Runs with rigid-ion Morse in LAMMPS are used to find the strain along [110] under uniaxial stress that brings the volume per atom of Ba2ZrTiO6 (P4/mmm) to 13.904 Å³, within 0.010 Å³. Calculations are available only at -1.6, -0.8, 0, +0.8 and +1.6 %.

The search starts at -0.8 %, which gives 13.799 Å³. The value so far is too low. Since stretching a crystal usually gives it more volume, the next setting is +0.8 %, which gives 13.906 Å³. That is close enough to 13.904 Å³. The search needed two runs in all.